Which of 12 crystals that contain lanthanum has a bulk modulus of 74 GPa, within 5 GPa? I worked through them one at a time with PBE calculations in the unnamed code. Earlier calculations give the mean nearest-neighbour distance of each candidate, listed in the table below.

| candidate | mean nearest-neighbour distance (Å) |
|---|---|
| LaLuRh6B4 (P6/mmm) | 2.36 |
| Ba2LaSbO6 (R-3) | 2.21 |
| LaY3O6 (Pm) | 2.28 |
| La4InSi4Sn (P4/m) | 2.83 |
| La2Ge (P6_3/mmc) | 3.21 |
| LaY4N5 (R-3m) | 2.48 |
| LaInAu (P-62m) | 3.04 |
| KLaNb2O6 (P4/mmm) | 2.18 |
| LaHS (P4/nmm) | 2.65 |
| La4Te3N2 (Pnnm) | 2.70 |
| LaPd3 (Cu3Au type) | 2.99 |
| Cs2LaYZn2Te6 (C2/m) | 2.98 |

For crystals that contain lanthanum, earlier results show that those with a larger mean nearest-neighbour distance mostly have a lower bulk modulus, so I used that to guide the choice.

For Ba2LaSbO6, my first candidate, the bulk modulus is 115 GPa.

With the value too high, the next candidate is LaY4N5, with a larger mean nearest-neighbour distance (2.48 Å). It yields 150 GPa.

That result for LaY4N5 goes against the trend, so the mean nearest-neighbour distance alone doesn't decide it. I continued from this point. Since the value is too high, the next choice is Cs2LaYZn2Te6, whose mean nearest-neighbour distance is larger at 2.98 Å. The result is 16 GPa.

Linearly, the last two results point to a mean nearest-neighbour distance of about 2.76 Å. The nearest remaining crystal is La4Te3N2 with 2.70 Å. It comes out at 51 GPa.

The value is too low, so LaHS is tried next for its smaller mean nearest-neighbour distance of 2.65 Å. It gives 73 GPa.

LaHS meets the target with 73 GPa, after five runs.